Finding the biaxial strain in the (001) plane at which ScPO4 (I4_1/amd) reaches a target in-plane stress

Target: an in-plane stress of -1.496 GPa for ScPO4 (I4_1/amd), with a tolerance of 0.300 GPa. We vary the biaxial strain in the (001) plane and calculate each case with LDA in SIESTA 5.4.2. Only -1, -0.5, +0.5 and +1 % are possible settings for a run here.

The first calculation is at +1 %, and it gives 2.990 GPa.

We are too high at the moment. We know that more stretching needs more tensile stress. That points to -0.5 %, which gives -1.640 GPa. The result matches -1.496 GPa within the tolerance, which ends the search after two runs.